## Screening crystals of three elements by effective electron mass

Target: an effective electron mass of 0.552 mₑ, within 0.020 mₑ. Candidates: 15 crystals of three elements. I calculate them one by one with r2SCAN, in VASP. Earlier calculations give the band gap of each candidate:

| candidate | structure | band gap (eV) |
|---|---|---|
| Zn3HgS4 | P6_3mc | 1.7 |
| SiSn3O8 | C2 | 2.0 |
| CaSeO4 | I4_1/a | 4.3 |
| Al3InO6 | Pm | 2.4 |
| YAlO3 | R-3c | 5.7 |
| Al5GaN6 | P4/mmm | 3.4 |
| Na3Ag3As2 | R-3m | 0.5 |
| K4ZnSb2 | C222_1 | 1.4 |
| Ca3ZnO4 | Pm-3m | 1.7 |
| In3BiS6 | P2_1/m | 2.0 |
| Zr2CN4 | P-3m1 | 2.3 |
| NaGaTe2 | I-42d | 2.0 |
| Y2Mg3Bi4 | P-43m | 1.2 |
| Al4SbP3 | Amm2 | 0.7 |
| Cs3LaBr6 | Fm-3m | 4.7 |

Among crystals of three elements, a larger band gap has mostly gone with a larger effective electron mass in earlier results. This guides my choice. YAlO3 comes first. It gives 1.011 mₑ. Too high. Moving to a smaller band gap, the next choice is Al3InO6 (2.4 eV), which yields 0.380 mₑ. The last two results, joined by a straight line, point to a band gap of about 3.3 eV. I pick Al5GaN6, at 3.4 eV, and get 0.535 mₑ. This crystal fits, which ends the search.